### On the pressure required for a given Fermi velocity of CdCuS2 (P-4m2)

This problem asks for the pressure that brings the Fermi velocity of CdCuS2 (P-4m2) to 3.039 ×10⁵ m/s, within 0.020 ×10⁵ m/s. Each run is an r2SCAN+D3(BJ) calculation in VASP 6.6.1. The geometries used here come from a relaxation carried out beforehand with PBE. Calculations can be carried out only at the following settings: 0, 2, 4 and 6 GPa.

A first run is made at 0 GPa. It gives 2.915 ×10⁵ m/s.

The first run, at the extreme setting, gave a value that was too low, which leaves only one direction open. The run at 2 GPa comes next and yields 3.040 ×10⁵ m/s.

This lies within the tolerance of the target value, and no further runs are needed.